**Tuning the entropy at 298 K of SrS (rock salt) by share of S replaced by Se**

This search finds the share of S replaced by Se that brings the entropy at 298 K of SrS (rock salt) to 37.62 J/(K·mol of atoms), with a tolerance of 0.30 J/(K·mol of atoms). All runs were done with PBEsol in Quantum ESPRESSO 7.5. Only the settings 0, 25, 50, 75 and 100 % can be used here, so any value in between has to be judged from these runs.

A first calculation at 100 % returns 40.59 J/(K·mol of atoms).

Starting from an extreme setting, the first result was too high. Settings on that side are exhausted by definition, so we move inward to 75 %. The result there is 39.10 J/(K·mol of atoms).

The last two runs suggest, by a straight line, a setting of about 50 %. At 50 %, the closest available, the result is 37.47 J/(K·mol of atoms).

This is acceptably close to the target of 37.62 J/(K·mol of atoms), so the search is complete.

For reference, every run is collected in the following table in the order it was carried out.

| share replaced (%) | entropy at 298 K (J/(K·mol of atoms)) |
|---|---|
| 100 | 40.59 |
| 75 | 39.10 |
| 50 | 37.47 |